Goal: a density of 5.4 g/cm³, to within 0.2 g/cm³. The candidates are 9 crystals of space group P4/mmm that contain oxygen. r2SCAN calculations in the unnamed plane-wave code are run for one at a time. We already have the mean atomic mass for all candidates:

| candidate | mean atomic mass (u) |
|---|---|
| Y2ScAlO6 | 34.57 |
| La2TiRuO6 | 52.28 |
| Ba2TiNbO6 | 51.14 |
| ZrHf3O8 | 62.89 |
| SrCaHf2O6 | 58.07 |
| BaAgO2 | 69.30 |
| CsNaNb2O6 | 43.77 |
| SrZrTi2O6 | 37.06 |
| Hf3SnO8 | 65.18 |

Among crystals of space group P4/mmm that contain oxygen, a higher mean atomic mass mostly goes with a higher density. Earlier results show this. We use it to pick the next candidate. Candidate one is Ba2TiNbO6. Its calculated density is 6.4 g/cm³. Too high. We move to a lower mean atomic mass and pick CsNaNb2O6 (43.77 u). The result is 5.5 g/cm³. Close enough. This is the crystal with a result near 5.4 g/cm³, and no more candidates are needed.